To find which of 15 crystals that contain bismuth came to a band gap of 0.47 eV, within 0.03 eV, candidates were calculated singly in VASP with r2SCAN+D3(BJ). Before these calculations, all structures had been relaxed with PBE+D3(BJ). The following table gives the known mean atomic mass of each candidate.

| candidate | structure | mean atomic mass (u) |
|---|---|---|
| SnPbBi2 | R3m | 185.97 |
| Bi2Te3 | R-3m | 160.15 |
| BiSBr | Pnma | 106.98 |
| CuBiSbCl | P3m1 | 107.43 |
| Bi2Sb2Te3Se3 | Cm | 128.12 |
| BiSbSeS2 | R3m | 94.77 |
| GaIn5Bi5Sb | Pmm2 | 150.87 |
| Bi2Se3 | R-3m | 130.97 |
| GaIn5Bi5As | Pmm2 | 146.97 |
| BiSb6AsSe12 | Pm | 98.11 |
| AgBiAsCl | R3m | 106.81 |
| BiSbI | Cm | 152.55 |
| Bi3SbTe6 | Cm | 151.43 |
| Bi2Sb4Te3Se6 | C2/m | 117.44 |
| Tl2BiSb | P4/mmm | 184.88 |

In earlier results for crystals that contain bismuth, those with a higher mean atomic mass tended to have a smaller band gap. Candidates were chosen with this in mind. First, SnPbBi2 was taken, giving a band gap of 0.00 eV. Too low. The search moved to a lower mean atomic mass and chose Bi2Te3, at 160.15 u, which gave 0.47 eV. This was the crystal sought, and the search ended after two runs.